We seek the strain along [100] under uniaxial stress at which PbBr2 (Pnma) has a mean nearest-neighbour distance of 3.0567 Å, within 0.0010 Å. The answer comes from rev-vdW-DF2 calculations in Quantum ESPRESSO 7.5. The available settings are -2, -1, 0, +1 and +2 %. No others can be used.

We start at 0 %. The result is 3.0505 Å. The value so far is too low. It is known that stretching a crystal usually moves its atoms apart. The next run therefore used +1 % and gave 3.0560 Å. The result lies within the tolerance. No further runs are needed.